Search among crystals of three elements for a crystal with the wanted formation energy

Which of these 10 crystals of three elements comes to a formation energy of −0.366 eV/atom within 0.040 eV/atom? Candidates are taken one at a time, with MACE-MPA-0 calculations in MACE. Values of mean nearest-neighbour distance already calculated for the candidates:

<table>
<tr><th>candidate</th><th>mean nearest-neighbour distance (Å)</th></tr>
<tr><td>Cu3Ag3Sn2 (R3m)</td><td>2.7444</td></tr>
<tr><td>Fe2Ni3Pt3 (Cmmm)</td><td>2.6105</td></tr>
<tr><td>Ga4As3P (R3m)</td><td>2.4441</td></tr>
<tr><td>GaAuTe2 (R3m)</td><td>2.6884</td></tr>
<tr><td>Ag3AsO3 (R3c)</td><td>2.0124</td></tr>
<tr><td>Tl2PdCl4 (P4/mmm)</td><td>2.6421</td></tr>
<tr><td>Sc2InN3 (Amm2)</td><td>2.1563</td></tr>
<tr><td>HfPtGe2 (Pmn2_1)</td><td>2.6297</td></tr>
<tr><td>Zr3Hf2N5 (C2/m)</td><td>2.2604</td></tr>
<tr><td>NbNiSi (P4_2/mmc)</td><td>2.4691</td></tr>
</table>

Among crystals of three elements, a larger mean nearest-neighbour distance has mostly gone with a higher formation energy in earlier results. The search uses this as a guide. First up is Ag3AsO3, which gives −0.634 eV/atom. As the result is below the target, the next candidate should have a larger mean nearest-neighbour distance. Sc2InN3, at 2.1563 Å, comes out at −1.166 eV/atom. The result for Sc2InN3 moved away from the target, against the rule of thumb, so mean nearest-neighbour distance is not all that counts. The search goes on. As the result is below the target, the next candidate should have a larger mean nearest-neighbour distance. NbNiSi, at 2.4691 Å, comes out at −0.078 eV/atom. By a linear estimate the target sits at a mean nearest-neighbour distance of about 2.3863 Å, so the next candidate is Ga4As3P, with 2.4441 Å, the nearest of those left. Result: −0.365 eV/atom. This is the crystal we were looking for, so the search stops here.